Among 12 crystals of space group Pm, one is to be found whose band gap equals 3.167 eV within a tolerance of 0.200 eV. The candidates are calculated one after another, with HSE06@PBE in GPAW 26.7.0. The calculations were performed on structures previously relaxed with PBEsol.

For all candidates, the mean atomic mass is known in advance. The values are as follows.

```
candidate      mean atomic mass (u)
ZnBe3SO3                      21.56
Cd6Te3Se2S                   103.94
CdSnH2O4                      37.14
K2IClO6                       33.65
Li4H8IBr2ClO4                 21.10
BaPbC2S2N2Cl2                 53.16
TaNb3O10                      44.26
Si5GeN8                       23.22
MgZn7Te8                      93.92
Al6GaBN8                      22.16
MgSnSe2                       75.24
Zn2CdHgSe4                    94.96
```

Earlier results for crystals of space group Pm show that those with a higher mean atomic mass mostly have a smaller band gap. This is used to guide the choice of the next candidate. Cd6Te3Se2S is calculated first. The result is 1.176 eV. Since the result falls short of the target, the next candidate should have a lower mean atomic mass. MgSnSe2 is chosen (75.24 u), and 1.471 eV is obtained. A value below the target calls for a crystal with a lower mean atomic mass. The choice falls on TaNb3O10 (44.26 u), which yields 4.499 eV. The linear estimate from the last two results is a mean atomic mass of about 57.89 u. Since BaPbC2S2N2Cl2, at 53.16 u, is the closest candidate remaining, it is calculated next, giving 3.811 eV. On the basis of the results obtained and the rule used to guide the search, the required crystal is expected to have a mean atomic mass between 53.16 u and 75.24 u. None of the candidates not yet calculated falls within this interval. The closest value found is that of BaPbC2S2N2Cl2, 3.811 eV, and the search is therefore ended after four runs.